### Searching crystals of four elements for one with a wanted effective electron mass

To find, among 13 crystals of four elements, the one with an effective electron mass of 0.456 mₑ, within 0.020 mₑ, I calculated the candidates one by one using LDA in GPAW.

The table below lists the band gap of each candidate, taken from earlier calculations.

```json
[
  {"candidate": "Li2AlGaTe4 (I-4)", "band gap (eV)": 1.63},
  {"candidate": "Al2In2SbAs3 (Pm)", "band gap (eV)": 0.36},
  {"candidate": "AlGa2In2As5 (Cm)", "band gap (eV)": 0.32},
  {"candidate": "SrAlGeH (P3m1)", "band gap (eV)": 0.46},
  {"candidate": "AlGaIn2S6 (P-6m2)", "band gap (eV)": 0.33},
  {"candidate": "K2PtSeS (Pmmm)", "band gap (eV)": 0.89},
  {"candidate": "ZrHfNi2Sn2 (R3m)", "band gap (eV)": 0.47},
  {"candidate": "BaCuSeF (P4/nmm)", "band gap (eV)": 1.29},
  {"candidate": "TaAlSi2O8 (I-4m2)", "band gap (eV)": 3.92},
  {"candidate": "Ga4TeSeS2 (P3m1)", "band gap (eV)": 0.33},
  {"candidate": "Cs2LiGaH6 (P-3m1)", "band gap (eV)": 1.45},
  {"candidate": "K4IBrCl2 (P2/c)", "band gap (eV)": 3.94},
  {"candidate": "ZrHfPb2S6 (Pmc2_1)", "band gap (eV)": 0.91}
]
```

The choice was guided by earlier results for crystals of four elements, where those with a larger band gap mostly also have a larger effective electron mass.

To begin with I took AlGa2In2As5, which gave 0.025 mₑ.

Since the result was below the target, I moved to Li2AlGaTe4, with a larger band gap of 1.63 eV, and got 0.459 mₑ.

This is therefore the crystal the search was meant to find, reached after two runs.